I ask which of 11 crystals that contain gallium has a minimum direct gap of 1.22 eV, within 0.08 eV, and calculate the minimum direct gap one candidate at a time with PBE in VASP 6.6.1. The volume per atom of each candidate is known from earlier calculations and is listed in the table below.

```
candidate,volume per atom (Å³)
ScGa5N6 (Cm),12.24
Y3GaIn2N6 (P4mm),13.57
Al2GaInN4 (Pmm2),11.76
Al2Ga2InAs5 (Imm2),24.74
Ga4C3 (R-3m),12.72
ZnGa2O4 (spinel),10.83
YScGaN3 (P3m1),11.99
YAl2Ga2N5 (Cm),10.49
GaBi3O6 (R3),15.22
AlGaIn2As2P2 (Pm),25.00
Al2GaIn3N6 (Cm),13.38
```

I guide the selection by a trend seen in earlier results for crystals that contain gallium: a larger volume per atom mostly comes with a smaller minimum direct gap.

For the first candidate, Ga4C3, the calculation gives 1.01 eV.

Too low. A crystal with a smaller volume per atom comes next, namely Al2GaInN4 at 11.76 Å³, which gives 1.20 eV.

I therefore take this crystal as the one I was looking for, since its result meets the target within the tolerance. In total I made two runs.